Target: a density of 4.87 g/cm³, within 0.10 g/cm³, among 13 crystals that contain sulfur. Candidates are run one by one with RPBE+D3 in GPAW 26.7.0.

The mean atomic mass of each candidate is already known:

```
candidate	structure	mean atomic mass (u)
Li3PS4	I-42m	22.50
CdS	zinc blende	72.23
Cd2SeS	P-4m2	83.96
Zn2SeS	P-4m2	60.45
In2SeS	P-3m1	85.17
Cd4TeS3	P-43m	84.18
Ga4TeSe2S	P3m1	74.56
Mg2SeS	P-4m2	39.91
Hg2SeS	P-4m2	128.05
Cd4Te3S	P-43m	108.06
Sb2Te2S	R3m	106.16
Ga2SeS	P-3m1	62.62
MgS	rock salt	28.18
```

Guide for crystals that contain sulfur, from earlier results: a higher mean atomic mass mostly comes with a higher density.

Cd4Te3S is run first and yields 5.50 g/cm³.

Too high, so next is In2SeS, with its lower mean atomic mass (85.17 u). It comes out at 4.93 g/cm³.

This is the crystal the search was for, and no further candidate is checked.